We searched for the pressure that gave KH (rock salt) a density of 1.94 g/cm³, within 0.02 g/cm³. The calculations used PBEsol in VASP 6.6.1. Runs were possible only at 0, 1.5, 3 and 6 GPa.

The first run was at 0 GPa. It gave 1.51 g/cm³. So far the result was too low. It is known that pressure raises the density. That pointed to 1.5 GPa as the next setting. The run gave 1.65 g/cm³. The linear estimate from the last two runs was about 4.6 GPa. The nearest setting we could use was 6 GPa. There the value was 1.94 g/cm³. This lay within the tolerance of the target, so we stopped.